We want a mean nearest-neighbour distance of 1.8100 Å for Sc2Ge2O7 (C2/m), within 0.0010 Å. The setting to change is the biaxial strain in the (100) plane. All runs are r2SCAN calculations in the unnamed code. We can only run the calculation at -3, -1.5, 0, +1.5 and +3 %. No other settings are available.

We start at 0 %. The result is 1.8042 Å. So far the result is too low. Because stretching a crystal usually moves its atoms apart, the next setting is +3 %. It gives 1.8171 Å. We draw a straight line through the last two results. It meets the target near +1.3 %. We run at +1.5 %, the closest setting, and get 1.8100 Å. It is within the tolerance. So three runs were enough to reach the target.